PBEsol calculations in VASP are used to find the share of Pt replaced by Rh at which Pt (fcc) has a Debye temperature of 376.55 K, to within 10.00 K. Runs are limited to 0, 25, 50, 75 and 100 %.

At 75 % the calculation gives 443.05 K.

This is too high, but one point gives no direction. Trying 100 %, which gives 515.68 K.

A straight line through the last two runs reaches the target at about 52 %. Nearest available setting: 50 %, giving 369.73 K.

This is within the tolerance, so the search ends.